For Ta (bcc), the aim is a phonon-limited resistivity at 300 K of 17.8 μΩ cm within 0.2 μΩ cm, reached by varying the biaxial strain in the (001) plane. The runs use r2SCAN in the unnamed code. Runs can be carried out at 0, +1, +2 and +3 %, and at no other setting.

A first calculation at 0 % yields 14.4 μΩ cm. The value from the first run, made at the end of the available range, is too low. The search accordingly moves to the settings that remain on one side, beginning with +2 %, which gives 16.2 μΩ cm. A straight line through the last two runs reaches the target at about +3.8 %. The nearest available setting is +3 %, which gives 17.7 μΩ cm. This value lies within the tolerance of the target, so the search stops here.

The runs described above are listed below in the order in which they were performed.

| strain (%) | resistivity from phonons at 300 K (μΩ cm) |
|---|---|
| 0 | 14.4 |
| 2 | 16.2 |
| 3 | 17.7 |